# Biaxial strain in the (110) plane needed to reach a target in-plane stress in AlCu3 (Fm-3m)

At which biaxial strain in the (110) plane does the in-plane stress of AlCu3 (Fm-3m) reach 2.269 GPa, within 0.500 GPa? This is answered here by calculations with r2SCAN in VASP. The data set covers the settings -1.5, -0.75, +0.75 and +1.5 % and no others.

The first run, at +1.5 %, gives 4.362 GPa. The value so far is too high. Since more stretching needs more tensile stress, the next setting to try is -0.75 %, which gives -2.389 GPa.

The last two results, joined by a straight line, reach the target at about +0.80 %. Taking the nearest available setting, +0.75 %, gives 2.254 GPa. That result is close enough to the target of 2.269 GPa, and no further runs are needed.